The question here is at which biaxial strain in the (001) plane the strain normal to the plane of HfTiVN3 (I4mm) reaches -1.9 %, within 0.2 %. We answer it with MACE-MPA-0 calculations in MACE. The list of possible settings is short: -2.4, -1.2, +1.2 and +2.4 %. Nothing outside that list can be run.

The first run is at +1.2 %, and it gives -0.9 %.

The result is too high. It helps to recall that a crystal that is stretched in a plane usually gets thinner across it. Following that, we try +2.4 %, which gives -1.8 %. That is within the tolerance, and the search stops after two runs.